### Finding the biaxial strain in the (001) plane that gives WSi2 (I4/mmm) a target minimum optical phonon frequency

Calculations with PBEsol in VASP are used to find the biaxial strain in the (001) plane at which WSi2 (I4/mmm) has a minimum optical phonon frequency of 297.75 cm⁻¹, within 2.00 cm⁻¹. Runs are available only at the following settings: -3.6, -2.4, -1.2 and 0 %.

The search starts at -2.4 %, where the result is 290.30 cm⁻¹.
Too low, but a single run cannot show which way to move. The second run, at -3.6 %, yields 302.63 cm⁻¹.
Between -3.6 % and -2.4 % the result passes the target of 297.75 cm⁻¹, but both values stay outside the tolerance and no further setting is available. The best result is 302.63 cm⁻¹, at -3.6 %. A straight line through the two results reaches the target at about -3.1 %.